Goal: among 13 crystals of space group Cc, one with a band gap of 0.400 eV, within 0.100 eV. Candidates run one by one with LDA in GPAW 26.7.0. Before these runs, each structure was relaxed with PBEsol. Candidates and their known mean atomic mass:

| candidate | mean atomic mass (u) |
|---|---|
| SiO2 | 20.0 |
| AlGaSbN3 | 43.4 |
| AlGaPbO4 | 52.6 |
| Al2S3 | 30.0 |
| BiSbTe3 | 142.7 |
| Si2GeN4 | 26.4 |
| BaGa2O4 | 48.7 |
| Ga2PbO4 | 58.7 |
| TiSiN2O | 24.0 |
| GaAl3As4 | 56.3 |
| BiSbS3 | 85.4 |
| BaPI | 98.4 |
| BiSbSe3 | 113.5 |

Among crystals of space group Cc, a higher mean atomic mass has mostly gone with a smaller band gap in earlier results. The choice follows this.

Run 1 is BaPI, with band gap at 0.152 eV.

That is too low, so the next candidate has a lower mean atomic mass: BiSbS3, with 85.4 u. It gives 0.442 eV.

This crystal meets the target of 0.400 eV within tolerance. Search ends.